To find which of 15 crystals of space group R3m reaches a density of 3.8 g/cm³ to within 0.1 g/cm³, candidates were calculated in turn using rev-vdW-DF2 as implemented in CP2K. For all candidates, the mean atomic mass is known beforehand, as shown below.

```json
[
  {"candidate": "CaRuN2", "mean atomic mass (u)": 42},
  {"candidate": "ScAlO3", "mean atomic mass (u)": 24},
  {"candidate": "AlIn3Sb3N", "mean atomic mass (u)": 94},
  {"candidate": "Si7GeSn2", "mean atomic mass (u)": 51},
  {"candidate": "RuSnN2", "mean atomic mass (u)": 62},
  {"candidate": "B2PN", "mean atomic mass (u)": 17},
  {"candidate": "In2AuSn2Sb", "mean atomic mass (u)": 131},
  {"candidate": "GeSb2Te4", "mean atomic mass (u)": 118},
  {"candidate": "GeBiSbS4", "mean atomic mass (u)": 76},
  {"candidate": "GaGeSbTe4", "mean atomic mass (u)": 111},
  {"candidate": "AlInP2", "mean atomic mass (u)": 51},
  {"candidate": "Sc2Ge2Te5", "mean atomic mass (u)": 97},
  {"candidate": "Si3Ge7", "mean atomic mass (u)": 59},
  {"candidate": "Hg2TeS", "mean atomic mass (u)": 140},
  {"candidate": "GeSnS2", "mean atomic mass (u)": 64}
]
```

Earlier results for crystals of space group R3m show that those with a higher mean atomic mass mostly have a higher density, and this trend guided the choice. The search begins with CaRuN2, which gives 4.8 g/cm³. Since the value exceeds the target, the next candidate is B2PN, whose mean atomic mass is lower at 17 u. Its result is 3.1 g/cm³. A straight line through the last two results puts the target at a mean atomic mass of about 27 u. Of the remaining candidates, ScAlO3 comes closest with 24 u, and it gives 3.8 g/cm³. Its result meets the target of 3.8 g/cm³ within the tolerance, which identifies it as the crystal sought.